Selecting one of the crystals of three elements by its elastic constant C11

The question was which of 12 crystals of three elements had an elastic constant C11 of 93.5 GPa, within 10.0 GPa. The elastic constant C11 was calculated with PET-OMat-S in UPET, one candidate at a time. For each candidate, the mean nearest-neighbour distance was available from previous calculations, as the table shows.

```
candidate,structure,mean nearest-neighbour distance (Å)
Mn3RuS8,R-3,2.27
MgHfSe3,R-3,2.66
CuPtTe2,P4/mmm,2.76
ScGaAu,P6_3mc,2.71
PdIr4Si,P-6m2,2.55
Ta6Si2B,P-62m,2.56
LiMgSb,P6_3mc,2.86
MnAg2Sn,Heusler,2.90
AlCuPt,I4mm,2.58
Zr2MoN3,P-3m1,2.24
ScHfSn,P4/nmm,3.01
GaAlN2,P-4m2,1.92
```

In choosing among the candidates, use was made of earlier results for crystals of three elements: those with a larger mean nearest-neighbour distance had mostly shown a lower elastic constant C11. The first crystal calculated was Mn3RuS8. Its elastic constant C11 came out at 388.2 GPa. The value lay above the target. The next candidate therefore had a larger mean nearest-neighbour distance: ScHfSn, with 3.01 Å, which gave 95.7 GPa. This crystal matched the target, and the search was complete after two runs.